Among 12 crystals that contain oxygen, one with a minimum direct gap of 3.90 eV is sought. The tolerance is 0.20 eV. Calculations use LDA in ABINIT and cover one candidate per run. The mean nearest-neighbour distance of each candidate is known from earlier calculations. The values are listed below.

```
candidate,mean nearest-neighbour distance (Å)
Al2O3 (Cmcm),1.8518
TiGeO4 (F-43m),1.7332
MgZnO2 (R3m),1.9437
GeCO4 (F-43m),1.4157
CaSiO3 (cubic perovskite),1.9109
TiSi3O8 (Cmmm),1.7760
BiAsO4 (I4_1/a),1.8147
Sr2VAlO6 (Fm-3m),2.0186
AlPO4 (P3_121),1.5549
BaHgO2 (R-3m),2.1141
Li2TeO3 (Cc),1.9123
CaSnO3 (cubic perovskite),2.1564
```

Earlier results cover crystals that contain oxygen. Within this group, the minimum direct gap is mostly smaller when the mean nearest-neighbour distance is larger. This trend guides the next choice. TiSi3O8 is calculated first. It gives 1.72 eV. The result falls short. The search moves to a smaller mean nearest-neighbour distance. The candidate is GeCO4, at 1.4157 Å. The result is 3.84 eV. This is the crystal looked for. The search concludes.